In this part I wanted to find out at which pressure the density of Cd3Pb3B2C2 (P-6m2) reaches 9.1 g/cm³, within 0.1 g/cm³. To answer this I ran calculations with PBE in VASP 6.6.1. The settings available to me were 0, 4, 8, 12 and 16 GPa, and no others.

I began with a run at 0 GPa, which gave 8.3 g/cm³. The value so far was too low. Since pressure raises the density, I moved to 4 GPa, which gave 8.8 g/cm³. From a linear estimate based on the last two runs, the target should be at about 6.4 GPa. I ran the closest available setting, 8 GPa, and got 9.2 g/cm³. The result is within the tolerance, which ended the search after three runs.